### Search over biaxial strain in the (001) plane for a target density of Ti3NbC4 (Pmmm)

The aim was to find the biaxial strain in the (001) plane at which the density of Ti3NbC4 (Pmmm) reached 5.90 g/cm³, within 0.02 g/cm³. This was answered with PET-OMAD-S calculations in UPET. Runs were possible only at the following settings: -2.4, -1.2, 0, +1.2 and +2.4 %.

The search began at 0 %, which gave 5.80 g/cm³. Because stretching a crystal usually lowers its density and the value so far was too low, the setting -1.2 % was tried next. It gave 5.90 g/cm³. The result fell within the tolerance, and no further runs were needed.